Determination of the biaxial strain in the (001) plane at which InP (zinc blende) attains a prescribed maximum zone-centre phonon frequency without LO shift

It is asked at which biaxial strain in the (001) plane the maximum zone-centre phonon frequency without LO shift of InP (zinc blende) reaches 289.66 cm⁻¹, within 0.70 cm⁻¹. The question is answered by calculations with PBEsol in the unnamed code. The settings open to calculation are restricted to -1.2, 0, +1.2 and +2.4 %.

A first calculation is made at 0 %, giving 296.28 cm⁻¹. This exceeds the target, but one run alone does not reveal how the value responds to the setting. A second run at +2.4 % gives 289.49 cm⁻¹. This is within the tolerance, and the search ends.